Which of the crystals that contain hafnium has the wanted maximum zone-centre phonon frequency without LO shift

The task is to find, among 12 crystals that contain hafnium, a crystal with a maximum zone-centre phonon frequency without LO shift of 592 cm⁻¹, to within 20 cm⁻¹. Each candidate is calculated separately with PBEsol in VASP 6.6.1.

For each candidate the mean nearest-neighbour distance is already known from previous calculations, as shown below.

| candidate | mean nearest-neighbour distance (Å) |
|---|---|
| Hf3TiO8 (I-42m) | 1.970 |
| SrZrHfPbO6 (F-43m) | 2.225 |
| HfSnO4 (Pnc2) | 2.030 |
| ZrHfTi2O8 (P422) | 1.917 |
| ZrHfSO (P3m1) | 2.411 |
| ZrHfGe2O8 (P-4m2) | 1.930 |
| HfNbC2 (P-3m1) | 2.293 |
| HfPt2Sn (Heusler) | 2.844 |
| HfRhSb (half-Heusler) | 2.694 |
| Hf3TaC4 (Pm-3m) | 2.279 |
| HfC (rock salt) | 2.303 |
| HfIrSb (half-Heusler) | 2.712 |

Within crystals that contain hafnium, earlier results show that the maximum zone-centre phonon frequency without LO shift is mostly lower when the mean nearest-neighbour distance is larger. Candidates are chosen with this in mind.

The first candidate is ZrHfTi2O8. Its maximum zone-centre phonon frequency without LO shift comes out as 746 cm⁻¹. Since the value is above the target, the next choice is HfSnO4, whose mean nearest-neighbour distance is larger at 2.030 Å. The result is 753 cm⁻¹. The result for HfSnO4 moved away from the target, against the rule of thumb. The mean nearest-neighbour distance is therefore not all that counts, and the search goes on. Since the value is above the target, the next choice is SrZrHfPbO6, whose mean nearest-neighbour distance is larger at 2.225 Å. The result is 855 cm⁻¹. With SrZrHfPbO6 the result got worse, contrary to the rule of thumb. This shows that the mean nearest-neighbour distance is only a rough guide. We continue. We need a lower value and therefore a larger mean nearest-neighbour distance. The next candidate, ZrHfSO (2.411 Å), yields 368 cm⁻¹. A straight line through the last two results puts the target at a mean nearest-neighbour distance of about 2.325 Å. Of those left, HfC comes nearest (2.303 Å), and it gives 451 cm⁻¹. This is too low, so the next candidate has a smaller mean nearest-neighbour distance: Hf3TaC4, with 2.279 Å. It gives 605 cm⁻¹. This crystal meets the target of 592 cm⁻¹, and the search stops here.